**Finding a crystal with a chosen band gap among crystals of space group P-4m2**

The band gap of 11 crystals of space group P-4m2 is to be calculated with PBE+D3 in VASP, one candidate at a time, until one meets 0.65 eV within 0.07 eV.

The table below gives the volume per atom of each candidate, taken from earlier calculations.

```
candidate   volume per atom (Å³)
Zn3CdTe2S2                  25.0
Zn2TeS                      23.7
AlInP2                      23.0
SiGeSn2                     28.7
Al2SbP                      24.8
Cd2TeS                      29.8
Al2SbAs                     26.3
Hg2TeS                      30.3
GaAlN2                      11.0
GaInSb2                     32.4
GaAlP2                      20.5
```

Among crystals of space group P-4m2, a larger volume per atom has mostly gone with a smaller band gap in earlier results, which helped direct the search.

We begin with Hg2TeS, which gives 0.00 eV.

The result is below the target, so Al2SbAs, with a smaller volume per atom of 26.3 Å³, is calculated next and gives 0.70 eV.

The search ends with Al2SbAs, whose result of 0.70 eV meets the target of 0.65 eV, after two runs.